### Finding the biaxial strain in the (001) plane that gives HfSnO4 (Cmmm) a chosen density

The question here is at which biaxial strain in the (001) plane the density of HfSnO4 (Cmmm) reaches 7.81 g/cm³, within 0.01 g/cm³. I answered it with PBE calculations in CP2K 2026.2. The calculations can only be done at -1, -0.5, 0, +0.5 and +1 %.

The search begins at 0 %. Here the result is 7.86 g/cm³.

So far the result is too high. Since stretching a crystal usually lowers its density, the next setting should be +0.5 %. The run with +0.5 % gives 7.81 g/cm³. The result matches 7.81 g/cm³ within the tolerance. So the search stops after two runs.